I wanted one of 11 crystals of space group R3 with an elastic constant C33 of 189.9 GPa, within 7.0 GPa. The candidates were calculated one by one with PET-OMat-S+D3(BJ) in UPET. Here is the mean nearest-neighbour distance for each candidate, taken from earlier calculations:

```
candidate  mean nearest-neighbour distance (Å)
Sn3Se4S2                                2.6561
LaFe2BiO6                               2.0755
SnPbCl6                                 2.5218
AlGa4InN6                               1.9429
ScGaCl6                                 2.4032
AlIn3S6                                 2.4647
SnPbI6                                  2.9468
SnPbBr6                                 2.6973
BaHfFe2O6                               2.0580
Li7VO6                                  1.8801
ZrZnI6                                  2.8446
```

Among crystals of space group R3, the earlier data show mean nearest-neighbour distance and elastic constant C33 mostly moving in opposite directions: a larger mean nearest-neighbour distance usually means a lower elastic constant C33. The choice of candidates follows that. SnPbCl6 comes first, at 16.7 GPa. Since the result is below the target, I picked a crystal with a smaller mean nearest-neighbour distance, AlGa4InN6 with 1.9429 Å, and got 330.3 GPa. The linear estimate from the last two results is a mean nearest-neighbour distance of about 2.2021 Å. LaFe2BiO6 comes closest among those left, with 2.0755 Å, and gives 189.2 GPa. It's within the tolerance, so this is the one. Total: three runs.